Calculations with r2SCAN+D3(BJ), run in VASP, are used here to find the strain along [11-20] under uniaxial stress that brings the band gap of PtSeS (P3m1) to 0.23 eV within 0.01 eV. Runs are possible at -1, -0.5, 0 and +0.5 %, and at no other settings.

The search opens at +0.5 %, with a result of 0.17 eV. A shortfall at the very edge of the range tells us where not to look. The search therefore continues on the one remaining side with -0.5 %, which returns 0.23 eV. That meets the target within the tolerance, so no further runs are needed.